## A search among crystals of space group P-6m2 for a prescribed elastic constant C33

Which of 10 crystals of space group P-6m2 has an elastic constant C33 of 234 GPa, within 30 GPa? To answer this, the elastic constant C33 is calculated candidate by candidate at the PET-OMat-S level using UPET 0.3.1. Previously computed values of the volume per atom are collected for all candidates in the following table.

```
candidate   volume per atom (Å³)
Mn2PbSb                   21.623
CoRhRu2                   13.146
Nb4VN5                    10.645
Ir4SiGe                   14.364
In2CoNiCu2                14.599
MgTiHg6                   21.871
Cr4AlSnC2                 12.031
InAg9Sn2                  19.819
NbW2CN2                   10.677
Ba3BiP                    50.315
```

For crystals of space group P-6m2, earlier data suggest that the elastic constant C33 is mostly lower where the volume per atom is larger, which is used to direct the search.

The initial calculation, for Mn2PbSb, returns an elastic constant C33 of 79 GPa.

As this falls short of the target, a crystal with a smaller volume per atom is chosen next: In2CoNiCu2, with 14.599 Å³, which gives 251 GPa.

This crystal therefore meets the criterion of 234 GPa, and the search concludes after two runs.